CoNi2Cu (P2/m): setting the density through the choice of biaxial strain in the (010) plane

Which biaxial strain in the (010) plane brings the density of CoNi2Cu (P2/m) to 9.03 g/cm³, within 0.02 g/cm³? Calculations with MACE-MPA-0 in MACE 0.3.16 can answer this. No settings other than -3.6, -2.4, -1.2 and 0 % can be used for the runs.

At 0 %, the calculation gives 8.90 g/cm³. At this point the result is too low. It is known that stretching a crystal usually lowers its density, so the search moves to −2.4 %. This gives 9.17 g/cm³. Linearly, the target would be reached at about −1.2 %. The nearest setting available is −1.2 %, and it yields 9.04 g/cm³. That is close enough to the target of 9.03 g/cm³, and the search concludes after three runs.